## MnAlCo2 (Heusler): biaxial strain in the (001) plane required for a specified mean nearest-neighbour distance

The task is to find the biaxial strain in the (001) plane at which the mean nearest-neighbour distance of MnAlCo2 (Heusler) reaches 2.451 Å, within 0.001 Å. Each run is a PET-OMat-S calculation in UPET 0.3.1. The set of permitted settings is limited to -1.5, -0.75, 0, +0.75 and +1.5 %.

The first run, at 0 %, gives 2.461 Å. -1.5 % is chosen next because the value is too high and stretching a crystal usually moves its atoms apart. The calculation returns 2.451 Å. With this result inside the tolerance, the workflow finishes after two runs.